Among 12 crystals that contain sulfur, we want one with a volume per atom of 16.184 Å³, give or take 0.500 Å³. The calculations use r2SCAN in the unnamed plane-wave code and treat one candidate per run.

Each candidate's mean atomic mass is known in advance. The values are:

| candidate | mean atomic mass (u) |
|---|---|
| MgHg5S6 (Cm) | 102 |
| KNa2SbS4 (I-42m) | 42 |
| LiVS2 (P-3m1) | 31 |
| Y2CdS4 (spinel) | 60 |
| YCuS2 (Pnma) | 54 |
| Zn3Be2SeS4 (R3m) | 42 |
| Pb6TeSe3S2 (P2) | 139 |
| Li2Sb2Se3S (Pm) | 66 |
| NaBiS2 (R-3m) | 74 |
| Hg3TeSeS (Imm2) | 140 |
| AlGaIn2S4 (I-42m) | 57 |
| Hf2Si2SeS (P4mm) | 87 |

For crystals that contain sulfur, earlier results suggest that the volume per atom is mostly larger when the mean atomic mass is higher. The choice of candidates follows this trend. The first candidate is Hf2Si2SeS, and its volume per atom comes out as 17.739 Å³. Too high, so we choose a lower mean atomic mass. The next candidate is NaBiS2 (74 u), which gives 23.896 Å³. The result for NaBiS2 does not follow the rule of thumb and moves away from the target. We keep in mind that the mean atomic mass is not the only factor and go on. Since the value is too high, we pick LiVS2, whose mean atomic mass is lower at 31 u. The calculation gives 15.941 Å³. This is the crystal the search was looking for.